### Finding the thickness of a film with (110) faces that gives Sr2SeS (P4/mmm) a target electron affinity

This workflow searches for the thickness of a film with (110) faces that brings the electron affinity of Sr2SeS (P4/mmm) to 2.145 eV (tolerance 0.010 eV). Each run is a PBE+D3(BJ) calculation in VASP. Structural relaxation was carried out separately, using r2SCAN, before the properties were calculated. The permitted settings are fixed at 6.2, 9.3, 12.4 and 15.5 Å, and no other values can be requested.

We start at 6.2 Å, which gives 1.921 eV. With the first run at the limit of the range giving too low a value, the remaining settings all lie on one side of it. Of these, 12.4 Å is taken next. The result is 2.138 eV. That is within the tolerance of the target value, and no further runs are needed.